Which biaxial strain in the (0001) plane gives SiGe (R-3m) a strain normal to the plane of 0.194 %? We accept any result within 0.040 %. To find out, we run PBEsol calculations in VASP. Only the following settings can be chosen for a run: -1, -0.5, +0.5 and +1 %.

At -1 %, the first calculation yields 0.418 %.

The current value is too high. Here the physics helps, since a crystal that is stretched in a plane usually gets thinner across it. The next setting is therefore -0.5 %. It gives 0.206 %.

We have hit the target within the tolerance. The search is over.